## Adjusting share of Ni replaced by Ir to reach a given lattice parameter a in NiSi2 (fluorite)

This search finds the share of Ni replaced by Ir for which NiSi2 (fluorite) reaches a lattice parameter a of 5.56 Å, with a tolerance of 0.01 Å. Runs use PBEsol in Quantum ESPRESSO. The answer must come from runs at 0, 25, 50, 75 and 100 %, since these are the only settings that can be computed.

A first calculation at 75 % yields 5.60 Å. Above target, direction unknown. Next run at 25 %: 5.46 Å. A straight-line estimate gives about 61 %. The nearest setting, 50 %, yields 5.53 Å. Look at 50 % and 75 %. No other setting lies between them. The target of 5.56 Å falls between their results. But both results miss the tolerance. So the search ends with 50 % as the closest, at 5.53 Å. Drawing a straight line between the two results gives about 61 %.